Calculations with PET-OMat-S in UPET 0.3.1, one candidate at a time, are used to find which of 10 crystals of space group Ama2 has a shear modulus of 76.22 GPa, allowing 4.00 GPa.

The table below gathers the volume per atom of each candidate, taken from earlier calculations.

```
candidate,volume per atom (Å³)
Al2GaBN4,9.6
CdCu2SiS4,20.5
TaW2Mo,16.9
NbV2Ga,15.1
Zn4TeSe2S,24.1
CuAgHgGeS4,22.4
NbCr2Ga,14.0
ScAl2InN4,12.9
CdAg2SnTe2Se2,32.2
Ti2NiSn,16.5
```

Earlier results for crystals of space group Ama2 offer a useful guide: among them, a larger volume per atom mostly goes with a lower shear modulus. That pattern shapes the choice of which candidate to try. The search starts with NbCr2Ga, which gives 66.76 GPa. The result falls short, which calls for a crystal with a smaller volume per atom. The choice falls on ScAl2InN4, at 12.9 Å³, and the calculation gives 74.62 GPa. The result sits close enough to the target to settle the matter, and the search ends with this crystal after two runs.